Screening crystals of space group Pm-3m that contain selenium for a target Young's modulus

Which of 12 crystals of space group Pm-3m that contain selenium has a Young's modulus of 63.29 GPa, within 3.00 GPa? We calculate the Young's modulus with PBE in Quantum ESPRESSO, one candidate at a time. The mean nearest-neighbour distance of each candidate is known from earlier calculations and is listed in the table below.

| candidate | mean nearest-neighbour distance (Å) |
|---|---|
| Rb8Se3S | 3.45 |
| Pb4TeSe3 | 3.16 |
| Y4PSe3 | 2.87 |
| Pb4SeS3 | 3.03 |
| Rb8SeS3 | 3.41 |
| Sn4Se3S | 3.00 |
| Pb4Te3Se | 3.24 |
| Pb4Se3S | 3.08 |
| Sr4SeS3 | 3.06 |
| Sr4Se3S | 3.12 |
| Sr4SeO3 | 2.79 |
| Li8SeO3 | 2.15 |

Earlier results for crystals of space group Pm-3m that contain selenium show that those with a larger mean nearest-neighbour distance mostly have a lower Young's modulus, and we use this to guide the choice.

The first candidate is Pb4SeS3, and its Young's modulus comes out as 72.58 GPa. This is too high, so we move to a crystal with a larger mean nearest-neighbour distance: Pb4TeSe3, with 3.16 Å. It gives 64.47 GPa. With this result inside the tolerance, the search stops here, after two runs.